AlGa3P4 (P-43m) and share of P replaced by As: a step-by-step search for a wanted lattice parameter a

Suppose we want the lattice parameter a of AlGa3P4 (P-43m) to be 5.5166 Å, within 0.0100 Å. At which share of P replaced by As does this happen? We find out through calculations with PBE, run in CP2K 2026.2. Only 0, 25, 75 and 100 % are available as settings for the runs, and any answer must be chosen from among them.

To get started, we calculate at 75 % and obtain 5.6997 Å. This is too high, but from a single run we cannot yet tell which way to go, so we make a second run at 25 %. It gives 5.5758 Å.

If we draw a straight line through the two most recent results, it meets the target near 1 %. We therefore run at 0 %, the closest available setting, and get 5.5135 Å. This is close enough to 5.5166 Å to count as a match, so no further runs are needed. In total we made three runs.